Finding a suitable substitution energy among tin-doped crystals

Among 14 tin-doped crystals, we search for one whose substitution energy equals 0.900 eV to within 0.200 eV. Each candidate is calculated in turn with PBEsol in VASP.

The change in volume per atom of every candidate is already known from earlier calculations and is collected below.

```
candidate   crystal structure                      defect  change in volume (%)
Li2NbBiO6                  R3  Sn-doped, cell of 40 atoms                  −1.0
CuPd                CsCl type  Sn-doped, cell of 32 atoms                   1.8
SiGe3                    P3m1  Sn-doped, cell of 36 atoms                   1.4
KNaTaNbO6                Pmmm  Sn-doped, cell of 40 atoms                   1.0
Y2InN3                 I4/mmm  Sn-doped, cell of 30 atoms                   0.5
GaAlN2                 Pmn2_1  Sn-doped, cell of 32 atoms                   2.9
Cu3AsS4                 P-43m  Sn-doped, cell of 32 atoms                   1.3
TiTaAl6                  Cmmm  Sn-doped, cell of 32 atoms                   1.4
ScAlN2                   R-3m  Sn-doped, cell of 28 atoms                   2.7
PbO2                 P4_2/mnm  Sn-doped, cell of 24 atoms                  −1.9
V3Al3N8                    R3  Sn-doped, cell of 28 atoms                   2.7
Na3AsS4                 I-43m  Sn-doped, cell of 32 atoms                   0.7
HfH2                   I4/mmm  Sn-doped, cell of 48 atoms                   2.6
AlGa3In2N6                 Cm  Sn-doped, cell of 36 atoms                   0.6
```

The choice of candidates is guided by earlier results for tin-doped crystals, in which a larger change in volume per atom usually came with a higher substitution energy.

A first calculation on Sn-doped Y2InN3 yields 0.655 eV. As the value is too low, the next candidate should have a larger change in volume per atom. For Sn-doped AlGa3In2N6, with 0.6 %, the calculation gives 0.921 eV. The search thus ends with this crystal, which matches the target of 0.900 eV within the tolerance. In total it took two runs.